The task: find the strain along [111] under uniaxial stress that gives TiN (rock salt) a volume per atom of 9.38 Å³, within 0.01 Å³. We use PBEsol in VASP 6.6.1. Only the settings -0.8, 0, +0.8 and +1.6 % are available for a run, and the search stays within them.

The first run, at 0 %, gives 9.30 Å³. At this point the value is too low. The next run uses +0.8 %, because stretching a crystal usually gives it more volume, and it gives 9.34 Å³. The last two runs, joined by a straight line, point to about +1.60 %. At +1.6 %, the nearest available setting, we find 9.38 Å³. This lies within the tolerance, so the search stops after three runs.